# Finding the strain along [100] under uniaxial stress that gives Zn4Cu (C2/m) a chosen volume per atom

For Zn4Cu (C2/m), a volume per atom of 14.179 Å³ is targeted, with a tolerance of 0.010 Å³. The strain along [100] under uniaxial stress is varied, and each setting is calculated with PBE in GPAW. Only the settings 0, +1, +2 and +3 % are accessible in the calculations.

The initial setting is 0 %. It gives 14.020 Å³. It is known that stretching a crystal usually gives it more volume. With the current value too low, this fixes the side on which the next setting lies. The run at +2 % gave 14.174 Å³. With this result, the target of 14.179 Å³ is met within the tolerance. The search is complete.